Search over biaxial strain in the (001) plane for a target strain normal to the plane of BaTa2PbO6 (P4/mmm)

Target: a strain normal to the plane of 0.6 % for BaTa2PbO6 (P4/mmm), within 0.1 %. Parameter: biaxial strain in the (001) plane. Method: r2SCAN in VASP. Permitted settings for the runs: -2, -1, +1 and +2 %.

A first calculation at -2 % yields 1.3 %. A crystal that is stretched in a plane usually gets thinner across it, and the value so far is too high. The next run accordingly uses -1 % and yields 0.6 %. This meets the target of 0.6 % within the tolerance, and the search stops here.